# Pt (fcc): setting the pressure by volume per atom

For Pt (fcc), we search for the volume per atom that gives a pressure of 20.5 GPa, with a tolerance of 2.0 GPa. The calculations use BLYP in the unnamed plane-wave code. The settings we are able to run are 15.317, 15.983, 16.649, 17.315 and 18.647 Å³, and no others.

The first run, at 18.647 Å³, gives -16.2 GPa. A value that is too low has to be corrected, and because a smaller volume means a higher pressure, the correction means going to 16.649 Å³. That run gives 0.0 GPa. Since the last step went the right way without reaching the target, we try 15.317 Å³, further on, which gives 20.8 GPa. This is within the tolerance of the target, so the search stops here.

All runs from this page are collected below, in the order in which they were done.

```
volume per atom (Å³)  pressure (GPa)
18.647                         -16.2
16.649                           0.0
15.317                          20.8
```